Screening crystals that contain aluminium for a wanted formation energy

Here the search is over 12 crystals that contain aluminium for a formation energy of −0.953 eV/atom, allowing 0.030 eV/atom. The calculations are done one at a time with PET-MAD-S 1.6 in UPET. For each candidate we already have the mean nearest-neighbour distance from earlier calculations:

| candidate | structure | mean nearest-neighbour distance (Å) |
|---|---|---|
| Al2CuAgTe4 | P1 | 2.59 |
| Zr2AlSb3 | P-4m2 | 2.92 |
| LuAl3 | P6_3/mmc | 2.82 |
| Li6AlSn5 | P3m1 | 2.88 |
| AlGaSbAs | I2_12_12_1 | 2.52 |
| Al2In2As3P | Pm | 2.47 |
| InAlN2 | P4/nmm | 2.04 |
| Al3InN4 | C2/m | 2.03 |
| AlGa2N3 | Cm | 1.91 |
| Al5Ga3P4N4 | P1 | 2.04 |
| Ta2NbAl12W | Pmmm | 2.70 |
| YSc2AlN4 | C2/m | 2.19 |

To choose the next candidate, it helps that for crystals that contain aluminium a larger mean nearest-neighbour distance has mostly gone with a higher formation energy in earlier results.

Starting with AlGa2N3, the calculated formation energy is −0.999 eV/atom.

The value is below the target. A crystal with a larger mean nearest-neighbour distance is needed, so I took Al3InN4 (mean nearest-neighbour distance of 2.03 Å), and it gives −0.965 eV/atom.

That is within tolerance, so this crystal is the answer to the search.